## Finding a target work function among films that contain nitrogen

We search 11 films that contain nitrogen for a work function of 2.649 eV, within 0.070 eV. Each candidate is calculated in turn with PBE in VASP. The mean nearest-neighbour distance of each candidate is known from earlier calculations. The values are listed below.

| candidate | crystal structure | film | mean nearest-neighbour distance (Å) |
|---|---|---|---|
| EuSnN2(11-20) | P3m1 | 3.8 Å | 2.1015 |
| ScN(001) | rock salt | 18.1 Å | 2.2264 |
| HfMoCN(11-20) | P3m1 | 6.0 Å | 2.0803 |
| Zr2TiN3(10-10) | P-3m1 | 8.3 Å | 2.0976 |
| TaMoN2(10-10) | P-3m1 | 7.5 Å | 2.1382 |
| FeN(110) | zinc blende | 7.5 Å | 1.7908 |
| Hf2TiN3(110) | I4/mmm | 6.7 Å | 2.1484 |
| Hf3CN2(010) | Immm | 4.6 Å | 2.2031 |
| Ti5C2N3(010) | Immm | 8.5 Å | 2.0620 |
| GdN(001) | rock salt | 10.0 Å | 2.3639 |
| YSc2N3(10-10) | P-3m1 | 8.5 Å | 2.1090 |

Earlier work on films that contain nitrogen shows a trend. A larger mean nearest-neighbour distance mostly comes with a smaller work function. The next candidate is chosen with this in mind. YSc2N3(10-10) is calculated first. It gives 3.682 eV. The result is too high. We turn to a larger mean nearest-neighbour distance and choose ScN(001) (2.2264 Å). It yields 3.574 eV. This lies above the target. We therefore try GdN(001), whose mean nearest-neighbour distance is larger, at 2.3639 Å. Its result is 2.642 eV. This is the crystal that was looked for. The search took three runs.